### How to screen crystals of space group Cm for a target maximum zone-centre phonon frequency without LO shift

In this example, the question is which of 17 crystals of space group Cm has a maximum zone-centre phonon frequency without LO shift of 251.45 cm⁻¹, within 20.00 cm⁻¹. We calculate the maximum zone-centre phonon frequency without LO shift for one candidate at a time, using PBE in the unnamed plane-wave code. Earlier calculations give the volume per atom of each candidate, listed in the table below.

<table>
<tr><th>candidate</th><th>volume per atom (Å³)</th></tr>
<tr><td>GaIn3Sb4</td><td>34.846</td></tr>
<tr><td>Al4As2PN</td><td>18.916</td></tr>
<tr><td>GaIn3N4</td><td>14.932</td></tr>
<tr><td>TaNb3As2P2</td><td>16.821</td></tr>
<tr><td>GaAlN2</td><td>11.197</td></tr>
<tr><td>GaIn3As4</td><td>28.090</td></tr>
<tr><td>ScGaIn2N4</td><td>14.551</td></tr>
<tr><td>TaNb2P3</td><td>15.966</td></tr>
<tr><td>YScGa2N4</td><td>11.840</td></tr>
<tr><td>MgCdTe2</td><td>35.370</td></tr>
<tr><td>GaIn2P3</td><td>24.493</td></tr>
<tr><td>InAlN2</td><td>13.060</td></tr>
<tr><td>Zn3HgTe2SeS</td><td>27.178</td></tr>
<tr><td>ScGa3O6</td><td>11.077</td></tr>
<tr><td>GaIn3P4</td><td>25.000</td></tr>
<tr><td>NaLaZr2O6</td><td>14.339</td></tr>
<tr><td>WMoSi2Ge2</td><td>14.501</td></tr>
</table>

What do earlier results for crystals of space group Cm tell us? Mostly, a larger volume per atom goes together with a lower maximum zone-centre phonon frequency without LO shift, and we will let this guide the choice.

Starting with InAlN2, the calculation yields 681.12 cm⁻¹.

The value lies above the target. A crystal with a larger volume per atom is therefore next: GaIn3As4, whose volume per atom is 28.090 Å³. It gives 219.75 cm⁻¹.

Using a straight line through the two latest results, the estimate is a volume per atom of about 27.057 Å³. Of the candidates left, Zn3HgTe2SeS (27.178 Å³) is closest, and its result is 249.47 cm⁻¹.

This is the crystal we were looking for, so the search is finished.